## Finding the pressure that sets the maximum zone-centre phonon frequency without LO shift of Be (hcp)

Goal: find the pressure that gives Be (hcp) a maximum zone-centre phonon frequency without LO shift of 732.6 cm⁻¹, to within 3.0 cm⁻¹. Each run is a PBEsol calculation in the unnamed code. The search is limited to 0, 2.5, 5 and 10 GPa. Runs at other settings are not possible.

We start at 0 GPa. The result is 694.4 cm⁻¹. The first run used an end setting and gave a value that was too low. Only settings on one side remain. The next is 2.5 GPa, which gives 712.9 cm⁻¹. From the last two runs, a straight line hits the target at roughly 5.2 GPa. At 5 GPa, the closest setting, the result is 730.6 cm⁻¹. The result meets the tolerance. We stop here.